Calculations with PBEsol in VASP determine the share of As replaced by Sb at which Al4GaAs3P2 (Imm2) has a density of 3.944 g/cm³, to within 0.020 g/cm³. Runs are available only at 0, 16.7, 66.7, 83.3 and 100 %.

The search begins at 83.3 %, with a result of 3.899 g/cm³.

Too low. With one run the direction is unknown, so a second run is made at 16.7 %: 3.615 g/cm³.

A straight line through the last two runs reaches the target at about 94 %. The nearest available setting, 100 %, gives 3.958 g/cm³.

The target is 3.944 g/cm³, and this result is within tolerance. The search ends after three runs.